Using rVV10 in the unnamed plane-wave code, we search for the share of Ge replaced by Pb at which the lattice parameter c of GeSe (R-3m) equals 8.432 Å within 0.020 Å. The available settings are limited to 0, 25, 50, 75 and 100 %.

Starting at 0 % gives 8.126 Å.
Since the first run, at an extreme setting, came out too low, settings on only one side are left. Next: 25 %, giving 8.376 Å.
The last step moved toward the target without reaching it. At 50 %, further on, the result is 8.427 Å.
The run at 50 % gives 8.427 Å, which meets the target. The search ends after three runs.

Runs to date, in order of execution:

```
share replaced (%)  c (Å)
0                   8.126
25                  8.376
50                  8.427
```